The ionisation energy of films that contain indium and the search for a target value

The question was which of 10 films that contain indium would reach an ionisation energy of 4.0 eV, to within 0.1 eV. To answer it, the ionisation energy was calculated for one candidate after another with PW91, using SIESTA. Earlier calculations had given the mean nearest-neighbour distance for each candidate, as shown in the following table.

```
candidate            crystal structure                     film  mean nearest-neighbour distance (Å)
Al2Ga5In3N10(11-20)                  –   8 Å, Al at the surface                                 1.93
In2BiP(110)                          –   10 Å, P at the surface                                 2.72
In2PN(11-20)                      P3m1                    5.8 Å                                 2.26
GaIn2Sb3(010)                     Imm2                   20.7 Å                                 2.77
TaInO4(010)                       P2/c                   17.4 Å                                 1.97
GaInN2(11-20)                        –   8 Å, In at the surface                                 1.99
Sc2Ga5In3N10(11-20)                  –   8 Å, Sc at the surface                                 1.98
In2BiAs(110)                         –  10 Å, As at the surface                                 2.79
Ga5In3Bi2N10(11-20)                  –   8 Å, Bi at the surface                                 2.00
InBi(110)                            –  10 Å, Bi at the surface                                 2.96
```

The choice was guided by earlier results for films that contain indium, in which a larger mean nearest-neighbour distance was mostly found together with a lower ionisation energy.

1. The search began with Ga5In3Bi2N10(11-20). Its ionisation energy came out as 4.7 eV.
2. The value was too high. The next candidate therefore had a larger mean nearest-neighbour distance: In2PN(11-20), with 2.26 Å, which gave 5.1 eV.
3. Contrary to the rule of thumb, the result for In2PN(11-20) was further from the target. So the mean nearest-neighbour distance was not all that counted, and I carried on with the search. Since the result was above the target, I moved to a larger mean nearest-neighbour distance and took In2BiAs(110) (2.79 Å). This gave 4.5 eV.
4. To bring the value down, a candidate with a larger mean nearest-neighbour distance was needed. The choice was InBi(110), at 2.96 Å, and its result was 4.0 eV.

This matched the target of 4.0 eV, and the search was stopped.